What biaxial strain in the (0001) plane gives ZnCdSeS (R3m) a mean nearest-neighbour distance of 2.473 Å, within 0.001 Å? Stillinger-Weber calculations in LAMMPS provide the answer. The choice is limited to -1, -0.5, 0, +0.5 and +1 %, since runs are possible only there.

At 0 %, the first run gives 2.465 Å.

The value so far is too low. Since stretching a crystal usually moves its atoms apart, the next setting is +1 %, which gives 2.473 Å.

This is within the tolerance, so the search ends after two runs.